Matching a set minimum direct gap within a group of crystals that contain tungsten

A minimum direct gap of 0.6 eV, within 0.1 eV, is sought among 9 crystals that contain tungsten. Candidates are calculated one after another with LDA+SOC in GPAW 26.7.0. Structure relaxation was done earlier, with PBE+D3(BJ). The mean atomic mass is already available for each candidate. It is shown in the table.

```json
[
  {"candidate": "WTeSe", "structure": "P-6m2", "mean atomic mass (u)": 130.14},
  {"candidate": "WSeS", "structure": "P-6m2", "mean atomic mass (u)": 98.29},
  {"candidate": "WS2", "structure": "R3m", "mean atomic mass (u)": 82.65},
  {"candidate": "W2Te3Se", "structure": "P3m1", "mean atomic mass (u)": 138.24},
  {"candidate": "WMoS4", "structure": "P-6m2", "mean atomic mass (u)": 68.01},
  {"candidate": "WMoSeS3", "structure": "P3m1", "mean atomic mass (u)": 75.82},
  {"candidate": "WSeS", "structure": "P-3m1", "mean atomic mass (u)": 98.29},
  {"candidate": "WSeS", "structure": "P6_3mc", "mean atomic mass (u)": 98.29},
  {"candidate": "WMoSe2S2", "structure": "P3m1", "mean atomic mass (u)": 83.64}
]
```

Earlier results for crystals that contain tungsten show that those with a higher mean atomic mass mostly have a smaller minimum direct gap. This trend guided the choice of candidates.

1. The search starts with WS2. The result is 1.6 eV.
2. This exceeds the target. WTeSe is chosen next, since its mean atomic mass of 130.14 u is higher. The result is 0.4 eV.
3. The result is too low. The next crystal, WSeS (P-6m2), has a lower mean atomic mass of 98.29 u. It yields 0.7 eV.

This crystal is therefore the one sought.